Exercise: search 9 crystals that contain carbon for a band gap of 3.236 eV. The tolerance is 0.200 eV. We calculate one candidate at a time with HSE06@PBE in GPAW. The crystal structures were relaxed beforehand with r2SCAN. The following table lists the mean atomic mass of each candidate, which is known beforehand.

```
candidate,structure,mean atomic mass (u)
ZrSi5Ge2C4,R3,35.41
Si3C2O10,C2,17.88
NaSeCN,R3m,31.99
Si4PbC5,Cm,37.96
Si3CO8,Fmm2,18.69
Cd4CCl4,I4/mmm,67.05
Cs2CO3,P6_3/mcm,54.30
CaC2,C2/c,21.37
Hf3Si5C8,P-4,48.25
```

Earlier results for crystals that contain carbon show a trend. Those with a higher mean atomic mass mostly have a smaller band gap. We use this to guide the choice.

First we take Si3CO8. Its band gap is 7.210 eV. The last result lies above the target. We pick Hf3Si5C8, since its mean atomic mass of 48.25 u is higher. Its result is 1.301 eV. The linear estimate gives a mean atomic mass of 38.57 u. The best match left is Si4PbC5, at 37.96 u. The calculation gives 1.632 eV. That value is too low. A lower mean atomic mass should help, so we try CaC2 (21.37 u). The result is 3.291 eV. The result agrees with the target 3.236 eV within the tolerance. The search ends with this crystal after four runs.